## Finding the strain along [010] under uniaxial stress at which MnFePt2 (Pmmm) has a given volume per atom

We want the volume per atom of MnFePt2 (Pmmm) to be 14.258 Å³, within 0.005 Å³. The question is which strain along [010] under uniaxial stress gives this. Calculations with PBE in Quantum ESPRESSO answer it. A calculation is possible at -1.6, -0.8, 0, +0.8 and +1.6 %, but at no other setting.

We start at 0 %. The result is 14.234 Å³.
The value so far is too low. We know that stretching a crystal usually gives it more volume. So the next setting is +0.8 %, on the side this points to. It gives 14.261 Å³.
This meets the target of 14.258 Å³ within the tolerance. The search took two runs.